### Dependence of the density of GaInBi2O6 (P-6m2) on pressure

Target: density of GaInBi2O6 (P-6m2) equal to 8.25 g/cm³ (tolerance 0.02 g/cm³). Varied: pressure. Method: PET-MAD-S 1.6, UPET 0.3.1. The permitted settings are 0, 1.5, 3 and 6 GPa. No other values can be requested.

The search starts at 6 GPa, which gives 8.41 g/cm³. Value so far: too high. Physically, pressure raises the density. The search therefore moves to 1.5 GPa, with the result 8.18 g/cm³. A straight line through the last two runs reaches the target at about 2.9 GPa. The nearest available setting is 3 GPa, which gives 8.26 g/cm³. That lies within the tolerance, so no further runs are made.